Using PBEsol in the unnamed plane-wave code, we look for the biaxial strain in the (001) plane that brings the density of ZnNiCu2 (P4/mmm) to 9.02 g/cm³, allowing a tolerance of 0.01 g/cm³. Calculations are available only at the following settings: -1, 0, +1 and +2 %.

The first run, at 0 %, gives 9.15 g/cm³. The current value is too high, and the physics offers a clear guide here: stretching a crystal usually lowers its density. Following this, the search turns to +1 %, where the value is 9.08 g/cm³. A straight line through the last two runs reaches the target at about +1.9 %. The nearest available setting is +2 %, which gives 9.02 g/cm³. The value falls within the tolerance, and the search stops here, having used three runs.